To find which of 11 films that contain nickel reaches a surface energy of 1.837 J/m² within 0.040 J/m², candidates are calculated in turn with LDA in Quantum ESPRESSO 7.5.

The table below gives the mean nearest-neighbour distance of each candidate, taken from earlier calculations.

```
candidate      crystal structure    film  mean nearest-neighbour distance (Å)
FeCoNi(100)                 Imm2   6.0 Å                                2.335
TiNiGe(100)                 Pnma  12.2 Å                                2.348
MnFe2Ni(110)              P4/mmm   3.4 Å                                2.388
CoNi2Pd3(100)               C2/m  19.2 Å                                2.520
TiNiCu(110)                 I4mm  10.8 Å                                2.426
Ni3Mo(100)                  Pmmn   4.1 Å                                2.381
TiNi(001)                   Cmcm  13.8 Å                                2.471
Ni6Pt(100)                  C2/m   5.0 Å                                2.377
FeNi3(111)            Cu3Au type   4.0 Å                                2.358
NiPd(10-10)                 R-3m   6.1 Å                                2.434
Fe2Ni(10-10)           CdI2 type  16.8 Å                                2.329
```

The search is guided by a trend seen in earlier results for films that contain nickel, where a larger mean nearest-neighbour distance mostly comes with a lower surface energy.

The first candidate is FeCoNi(100), and its surface energy comes out as 3.003 J/m². To bring the value down toward the target, we move to a larger mean nearest-neighbour distance with TiNi(001), whose mean nearest-neighbour distance is 2.471 Å. Its result is 2.088 J/m². Joining the last two results with a straight line points to a mean nearest-neighbour distance of about 2.508 Å. Among those still untried, CoNi2Pd3(100) (2.520 Å) is nearest, and its result is 1.859 J/m². That value is close enough to the target of 1.837 J/m², so this crystal is the one sought.